Which of 14 crystals that contain titanium has a formation energy of -3.0164 eV/atom, within 0.1000 eV/atom? We calculate the formation energy one candidate at a time with SevenNet-0 in SevenNet. For each candidate, the mean nearest-neighbour distance from earlier calculations is as follows.

```
candidate           mean nearest-neighbour distance (Å)
PbTiO3 (Amm2)                                    1.9938
TiO2 (P3_221)                                    1.8230
TiNbCo4 (F-43m)                                  2.5000
ZrTiSn2O6 (P4/mmm)                               2.1580
TiWN (P3m1)                                      2.0787
BaSrZrTiO6 (I-4)                                 2.1623
BaTi3O6 (P4/mmm)                                 2.0857
TiNb2Al9 (C2/m)                                  2.7030
TiTe (rock salt)                                 2.7958
TiTaNbC3 (P-3m1)                                 2.2100
TiMoGe (R3m)                                     2.5950
Ti5CN4 (Immm)                                    2.1259
TiO2 (Pa-3)                                      1.9931
TiAl2 (P-3m1)                                    2.7668
```

For crystals that contain titanium, earlier results mostly pair a larger mean nearest-neighbour distance with a higher formation energy. Candidates are picked with this in mind.

1. We start with TiMoGe, which gives -0.1205 eV/atom.
2. Above target, so we choose a smaller mean nearest-neighbour distance. TiO2 (P3_221) (1.8230 Å) gives -3.0455 eV/atom.

That matches the target of -3.0164 eV/atom, and the search among crystals stops here.